The aim is to find, among 13 films with (100) faces that contain phosphorus, one with a work function of 2.81 eV, within 0.10 eV. Candidates are calculated one at a time with PBE in VASP. For the candidates, earlier calculations provide the mean nearest-neighbour distance listed here.

```
candidate,crystal structure,film,mean nearest-neighbour distance (Å)
GaRu2P(100),P2_1,14.3 Å,2.343
W3P2N(100),–,"9 Å, N at the surface",2.230
Ni2Sb3P(100),–,"10 Å, P at the surface",2.390
ZrNiP2(100),P4/nmm,7.2 Å,2.392
GaBP2(100),P-4m2,5.3 Å,2.126
LaY3P4(100),I4/mmm,14.4 Å,2.827
NaMnP(100),P4/nmm,5.6 Å,2.512
Mo2AsP(100),Pmn2_1,9.9 Å,2.435
KMnP(100),P4/nmm,5.7 Å,2.584
LiCdNi2P2(100),–,"8 Å, Cd at the surface",2.354
Ni2PI(100),Pmn2_1,5.2 Å,2.278
LiGaNi2P2(100),–,"8 Å, Ga at the surface",2.361
Cs2ZrAsP(100),Immm,10.4 Å,2.923
```

For films with (100) faces that contain phosphorus, earlier results indicate that the work function is mostly smaller where the mean nearest-neighbour distance is larger, which informs the choice of candidate. For the first candidate, Ni2PI(100), the result is 5.26 eV. Cs2ZrAsP(100) follows, as its mean nearest-neighbour distance of 2.923 Å is larger and the last result was too high. The result is 2.79 eV. This matches the target of 2.81 eV within the tolerance, and after two runs the crystal sought has been found.